This entry records a search for the strain along [0001] under uniaxial stress at which Al2O3 (R-3) has a density of 3.736 g/cm³, to within 0.004 g/cm³. All runs use MACE-MPA-0+D3(BJ) in MACE. Calculations could be carried out only at the following settings: -1, 0, +1 and +2 %.

At 0 %, the result was 3.765 g/cm³.

Since the value so far is too high and stretching a crystal usually lowers its density, the search continued with +1 %. This run gave 3.736 g/cm³.

The result agrees with the target of 3.736 g/cm³ within the tolerance, so no further runs are needed. The search took two runs.